Among 10 films that contain germanium, a crystal with an ionisation energy of 4.3 eV ± 0.1 eV is sought. Candidates are calculated one after another using CP2K at the PBE+D3 level. The crystal structures used here had previously been relaxed with PBEsol. The band gap of each candidate is known from earlier calculations and is listed below.

| candidate | crystal structure | film | band gap (eV) |
|---|---|---|---|
| Ge2SiN4(010) | P2_1/m | 7.6 Å | 1.0 |
| Cd2Ge2BiAs3(110) | – | 8 Å, Bi at the surface | 0.4 |
| GeO2(100) | rutile | 13.3 Å | 1.9 |
| SiGe3Sn2(11-20) | P3m1 | 6.3 Å, H-capped | 1.2 |
| Cd2Ge2As3N(110) | – | 8 Å, N at the surface | 0.6 |
| SiGe2Sn(010) | Fmm2 | 9.9 Å, H-capped | 0.6 |
| CdGeAs2(110) | – | 8 Å, As at the surface | 0.6 |
| Ge3N4(0001) | P6_3/m | 7.7 Å | 0.8 |
| SiGeO4(010) | Cmmm | 15.3 Å | 2.3 |
| MgGeAsP(11-20) | R3m | 8.0 Å | 0.4 |

For films that contain germanium, earlier results indicate that the ionisation energy is mostly higher where the band gap is larger. The candidates are chosen on this basis. A first calculation for SiGeO4(010) gave an ionisation energy of 7.6 eV. Since the value was above the target, Ge3N4(0001) was tried next, with a smaller band gap of 0.8 eV. The result was 5.9 eV. To bring the value down, the search moved to a smaller band gap: Cd2Ge2BiAs3(110), with 0.4 eV, gave 4.3 eV. This crystal reproduces 4.3 eV within the tolerance and is therefore the one that was looked for.